Search among crystals of space group Pmmm that contain silicon for a given Young's modulus

Question: which of 12 crystals of space group Pmmm that contain silicon has a Young's modulus of 157 GPa, within 4 GPa? The Young's modulus is calculated with PET-MAD-S 1.6 in UPET 0.3.1, one candidate at a time. The candidates and their formation energy, taken from earlier calculations:

| candidate | formation energy (eV/atom) |
|---|---|
| Ta4Si3Ge | -0.17 |
| Ti3TaSi4 | -0.45 |
| Ti2Ta2Si3Ge | -0.35 |
| ZrTiV2Si4 | -0.35 |
| HfTiV2Si4 | -0.33 |
| NbVSi2 | -0.26 |
| HfVSi2 | -0.29 |
| TiMoSi2 | -0.31 |
| VMoSi2 | -0.16 |
| Ta2SiGe | -0.12 |
| ZrTaSi2 | -0.33 |
| HfTaSi2 | -0.30 |

Trend for crystals of space group Pmmm that contain silicon from earlier results: higher formation energy, mostly higher Young's modulus. The search follows this trend. The first candidate is HfTiV2Si4. Its Young's modulus comes out as 113 GPa. Since the result falls short of the target, the search turns to NbVSi2, whose formation energy is higher, at -0.26 eV/atom. Its result is 175 GPa. A straight line through the last two results puts the target at a formation energy of about -0.28 eV/atom. Of the remaining candidates, HfVSi2 comes nearest (-0.29 eV/atom). It gives 155 GPa. With a deviation from 157 GPa inside the tolerance, this crystal is the one sought.